Which biaxial strain in the (0001) plane gives Cr5P4I4 (P3m1) the maximum atomic spin moment we want

Using PBEsol in the unnamed plane-wave code, we look for the biaxial strain in the (0001) plane at which Cr5P4I4 (P3m1) reaches a maximum atomic spin moment of 2.592 μB, allowing 0.006 μB either way. Runs can only be done at the following settings: 0, +1, +2 and +3 %.

The first run, at 0 %, gives 2.464 μB. The first run already used the setting at one end of the range, and the result came out too low. That leaves only the settings on one side, so the next run uses +1 %, which gives 2.505 μB. A linear estimate based on the last two runs lands at about +3.1 %. The run at the nearest setting, +3 %, gives 2.588 μB. The target of 2.592 μB is met within the tolerance, and the search ends here.